At which biaxial strain in the (0001) plane the mean nearest-neighbour distance of TiTaSi2 (R-3m) reaches 2.5241 Å, within 0.0007 Å, is determined below by a series of PBEsol calculations in GPAW. The available runs are restricted to the settings -3, -2, -1 and 0 %.

The initial run is made at −2 % and gives 2.5179 Å. As the current value is too low and stretching a crystal usually moves its atoms apart, the search moves to 0 %. The result there is 2.5257 Å. The results at −2 % and 0 % enclose the target. A run at the intermediate setting −1 % gives 2.5223 Å. No setting meets the tolerance. The target of 2.5241 Å lies between the results for the neighbouring settings −1 % and 0 %, but neither is close enough. The nearer of the two is 0 %, with 2.5257 Å. Linear interpolation between the two results reaches the target at about −0.5 %.